Sought: a crystal, out of 14 crystals of space group P2_1/m, whose density is within 0.300 g/cm³ of 7.826 g/cm³. Method: SevenNet-0. Program: SevenNet. One candidate per run.

Candidates and their known mean atomic mass:

| candidate | mean atomic mass (u) |
|---|---|
| CuBiO2 | 76.1 |
| Ta3VC4 | 80.2 |
| PdPt3Si4 | 100.5 |
| TiMoSi2 | 50.0 |
| NiRuSiGe | 65.1 |
| LaCBrN2 | 51.8 |
| Pd4Si3Ge | 72.8 |
| Pd2SiGe | 78.4 |
| PtIrSi2 | 110.9 |
| Li4H3BrO3 | 14.4 |
| In2O3 | 55.5 |
| Pt2SiGe | 122.7 |
| SnSO3 | 39.8 |
| Ni2SiGe | 54.5 |

Among crystals of space group P2_1/m, a higher mean atomic mass mostly goes with a higher density, according to earlier results. The choice of the next candidate follows this trend. Starting with In2O3 gives 7.322 g/cm³. Too low. Moving to a higher mean atomic mass, NiRuSiGe (65.1 u) is calculated next and gives 7.852 g/cm³. With a deviation from 7.826 g/cm³ inside the tolerance, this crystal is the one sought.